We searched 11 crystals that contain gallium for a crystal whose band gap equals 1.373 eV to within 0.070 eV, calculating one candidate at a time with PBE+D3(BJ)-ATM in the unnamed plane-wave code. The table below gives the mean nearest-neighbour distance for each candidate, as obtained in previous calculations.

```
candidate           mean nearest-neighbour distance (Å)
GaTlSeS (P3m1)                                     2.54
AlGaIn2Se6 (P-6m2)                                 2.57
GaPO4 (I-4)                                        1.60
GaN (wurtzite)                                     1.96
AlGaIn2O6 (P-6m2)                                  1.97
GaInSeS (P3m1)                                     2.51
GaN (zinc blende)                                  1.96
GaCuSeS (P3m1)                                     2.32
AlGaIn2AsP3 (Cm)                                   2.43
GaAlSb2 (P-4m2)                                    2.66
Ga2In2AsP3 (Cmm2)                                  2.44
```

Among crystals that contain gallium, earlier results showed that the band gap was mostly smaller where the mean nearest-neighbour distance was larger, and candidates were chosen accordingly. A first calculation for GaN (wurtzite) yielded a band gap of 1.829 eV. The value was above the target. A crystal with a larger mean nearest-neighbour distance, AlGaIn2O6 at 1.97 Å, was calculated next and yielded 1.753 eV. As the last result was too high, the search moved to a larger mean nearest-neighbour distance and took GaCuSeS (2.32 Å), giving 0.000 eV. No further candidate was calculated. Taken together, the results and the search rule indicated mean nearest-neighbour distance between 1.97 Å and 2.32 Å for the wanted crystal, yet no untried candidate had a value there. Of all the results, that of AlGaIn2O6 came closest, with 1.753 eV.